We are looking for a maximum zone-centre phonon frequency without LO shift of 235.71 cm⁻¹, within 7.00 cm⁻¹, among 8 crystals of the NiAs type. The maximum zone-centre phonon frequency without LO shift is calculated for one crystal at a time, with AM05 in SIESTA.

The candidates and their known mean atomic mass are as follows.

| candidate | mean atomic mass (u) |
|---|---|
| NiSb | 90.23 |
| CoBi | 133.96 |
| NiP | 44.83 |
| PbTe | 167.40 |
| PbS | 119.63 |
| PbSe | 143.09 |
| NiAs | 66.81 |
| NiBi | 133.84 |

Earlier results for crystals of the NiAs type show that those with a higher mean atomic mass mostly have a lower maximum zone-centre phonon frequency without LO shift. We use this to guide the choice.

As a first try we take NiSb. The calculated maximum zone-centre phonon frequency without LO shift is 288.41 cm⁻¹. That's above the target. Next is PbS, whose mean atomic mass is higher at 119.63 u, and it gives 239.81 cm⁻¹. That matches the target of 235.71 cm⁻¹, so the search ends with this crystal.